Finding the pressure that sets the volume per atom of TaPb2BiO6 (P4/mmm)

We wish to know the pressure at which the volume per atom of TaPb2BiO6 (P4/mmm) comes to 14.550 Å³, give or take 0.050 Å³. Calculations with r2SCAN, carried out in VASP 6.6.1, will settle the question. It should be borne in mind that the computations are limited to 0, 3, 6 and 9 GPa.

The first run, at 0 GPa, gives 15.254 Å³. As the current value is too high and pressure lowers the volume per atom, the search moves to 6 GPa. This gives 14.576 Å³. That result is close enough to the target of 14.550 Å³, and the search ends after two runs.